# On the biaxial strain in the (010) plane required for a given mean nearest-neighbour distance in Hf2TiVO8 (Pm)

This page records a search for the biaxial strain in the (010) plane that brings the mean nearest-neighbour distance of Hf2TiVO8 (Pm) to 1.9060 Å (tolerance 0.0010 Å), using PET-OMat-S as implemented in UPET 0.3.1. Results can be obtained at 0, +0.75, +1.5 and +2.25 %, but not at intermediate or further settings.

Starting at 0 %, the calculation returns 1.8854 Å.
So far the value is too low. It is known that stretching a crystal usually moves its atoms apart. The search therefore continues with +1.5 %, and the result is 1.8995 Å.
The last two runs, joined by a straight line, point to approximately +2.19 %. At +2.25 %, the closest available setting, the value is 1.9055 Å.
This value meets the target within the tolerance, and the search is therefore complete.